### Finding the share of Y replaced by Lu at which Y2O3 (R-3c) reaches a target transverse speed of sound

Target: a transverse speed of sound of 3.34 km/s for Y2O3 (R-3c), with a tolerance of 0.06 km/s. We vary the share of Y replaced by Lu and calculate each case with PBEsol in the unnamed code. Only 0, 25, 50, 75 and 100 % are possible settings for a run here.

The first calculation is at 0 %, and it gives 3.51 km/s. The first run used an end of the available range and gave a value above the target. Only settings on one side remain, so 50 % is run next. It gives 3.03 km/s.

Fit a straight line to the last two results and the target lands at roughly 18 %. At 25 %, the nearest setting, we get 3.23 km/s. The two neighbouring settings 0 % and 25 % give results on either side of 3.34 km/s, and both are outside the tolerance. 25 % is the nearer of the two, with 3.23 km/s. If we connect the two results with a straight line, it meets 3.34 km/s at about 15 %.

The following table puts the runs described above side by side, in the sequence they were made.

```
share replaced (%)  transverse speed of sound (km/s)
0                                               3.51
50                                              3.03
25                                              3.23
```